Which of 10 crystals that contain carbon has a minimum direct gap of 6.5 eV (tolerance 0.2 eV)? Candidates are evaluated sequentially with PBEsol in GPAW. The mean nearest-neighbour distance of the candidates, known from previous calculations, is listed below.

```json
[
  {"candidate": "Ge5PbC6", "structure": "P3m1", "mean nearest-neighbour distance (Å)": 2.00},
  {"candidate": "Si6GeC5", "structure": "R3", "mean nearest-neighbour distance (Å)": 1.94},
  {"candidate": "Si4GeC5", "structure": "I-4", "mean nearest-neighbour distance (Å)": 1.90},
  {"candidate": "SiCO4", "structure": "C222_1", "mean nearest-neighbour distance (Å)": 1.43},
  {"candidate": "SiC5", "structure": "P3m1", "mean nearest-neighbour distance (Å)": 1.58},
  {"candidate": "Si3GeC2", "structure": "C2", "mean nearest-neighbour distance (Å)": 1.99},
  {"candidate": "GeCO4", "structure": "I-4", "mean nearest-neighbour distance (Å)": 1.46},
  {"candidate": "CsCNO", "structure": "Pnma", "mean nearest-neighbour distance (Å)": 1.68},
  {"candidate": "ZnSiCS", "structure": "R3m", "mean nearest-neighbour distance (Å)": 2.03},
  {"candidate": "LiBC", "structure": "P6_3/mmc", "mean nearest-neighbour distance (Å)": 1.84}
]
```

Among crystals that contain carbon, previous calculations indicate that those with a larger mean nearest-neighbour distance mostly have a smaller minimum direct gap, which is used to select the next candidate.

For Si3GeC2, the first candidate, the calculated minimum direct gap is 0.4 eV.

The value falls short of the target. SiCO4, whose mean nearest-neighbour distance is smaller at 1.43 Å, is calculated next. It gives 6.4 eV.

This crystal is therefore identified as the one sought, and no further candidates are examined.